# Finding the biaxial strain in the (0001) plane at which AlIn3As3N (P3m1) reaches a target mean nearest-neighbour distance

We search for the biaxial strain in the (0001) plane at which the mean nearest-neighbour distance of AlIn3As3N (P3m1) equals 2.394 Å within 0.001 Å, using r2SCAN in VASP. Runs can only be done at -1.2, 0, +1.2 and +2.4 %. Nothing in between is available.

Starting at 0 %, the calculation returns 2.404 Å. The value so far is too high. Since stretching a crystal usually moves its atoms apart, the next run moves to −1.2 %, which gives 2.394 Å. This lies within the tolerance, and the search ends.